This search looks among 10 point defects in crystals that contain copper for one whose change in volume per atom is 1.281 % within 0.200 %, calculating candidates one by one with CHGNet 0.3.0 in the chgnet package.

The candidates and their distances to the site's neighbours, known from earlier calculations, are listed below.

```
candidate   crystal structure                      defect  mean distance to neighbours (Å)
MgCuSb           half-Heusler  Hg-doped, cell of 24 atoms                            2.887
SrGaCu2                  R-3m                      25% Cd                            2.630
MgAl2Cu                  Cmcm                    12.5% Li                            2.667
Cu2ZnSnSe4                I-4  Pb-doped, cell of 32 atoms                            2.792
Cu2ZnSnS4               I-42m                    12.5% Mn                            2.428
BaCu3O4                  Cmmm  Fe-doped, cell of 32 atoms                            2.003
AlCuO2                   R-3m  Mn-doped, cell of 28 atoms                            1.975
Cu3Sn                P6_3/mmc                    8.33% Co                            2.720
CuInS2                  I-42d  Ir-doped, cell of 40 atoms                            2.292
Ni4CuAgSn2               R-3m                      25% Mn                            2.877
```

Among point defects in crystals that contain copper, a larger distance to the site's neighbours has mostly gone with a larger change in volume per atom in earlier results, which helped direct the search.

The first calculation, for Ir-doped CuInS2, yields -1.904 %. This is too low, so a crystal with a larger distance to the site's neighbours comes next: Hg-doped MgCuSb, whose distance to the site's neighbours is 2.887 Å. It gives 3.681 %. The straight line through the last two points reaches the target at a distance to the site's neighbours near 2.631 Å, and SrGaCu2 with 25% Cd, whose distance to the site's neighbours of 2.630 Å is closest among those left, yields 2.523 %. From the last two results, a linear estimate suggests a distance to the site's neighbours of about 2.354 Å. Among the remaining crystals, Cu2ZnSnS4 with 12.5% Mn (2.428 Å) lies nearest and gives 1.400 %. This is the crystal that was sought, and the search ends here.